Finding the strain along [100] under uniaxial stress that gives Ta2Nb2AsP3 (C2) a chosen transverse strain

This search looks for the strain along [100] under uniaxial stress that gives Ta2Nb2AsP3 (C2) a transverse strain of -0.21 %. The tolerance is 0.05 %. Each run uses r2SCAN in VASP. Only -2, -1, +1 and +2 % can be used. Other settings are not available for runs.

The opening run uses -2 %. It yields 0.49 %. The value so far is too high. It is known that a crystal that is stretched in one direction usually shrinks across it. The next setting is therefore -1 %. It gives 0.24 %. A straight line through the last two runs reaches the target at about +0.8 %. The nearest available setting is +1 %. It gives -0.23 %. The target is met. The search ends here, after three runs.